A search among crystals of space group R3 for a given band gap

Calculations with r2SCAN in the unnamed code are made one candidate at a time to find which of 10 crystals of space group R3 has a band gap of 1.031 eV, within 0.100 eV. The table lists the volume per atom of the candidates, as obtained in earlier calculations.

| candidate | volume per atom (Å³) |
|---|---|
| AlIn2N3 | 13.7 |
| YAlGaInO6 | 10.7 |
| LiV2HO6 | 8.6 |
| LiTa2HO6 | 9.6 |
| Ga5InN6 | 12.0 |
| TiNi4Si3 | 11.7 |
| LiNb2HO6 | 9.7 |
| Cd2SiSnO6 | 11.6 |
| KLiNbSbO6 | 12.0 |
| Si13Sn | 21.0 |

Among crystals of space group R3, those with a larger volume per atom have mostly had a smaller band gap in earlier results, and the search uses this as a guide. The calculation for Ga5InN6, chosen first, gives a band gap of 1.776 eV. Since the value exceeds the target, a crystal with a larger volume per atom is chosen next. This is AlIn2N3, at 13.7 Å³, which gives 1.010 eV. The result agrees with the target of 1.031 eV within the tolerance. The search ends with this crystal.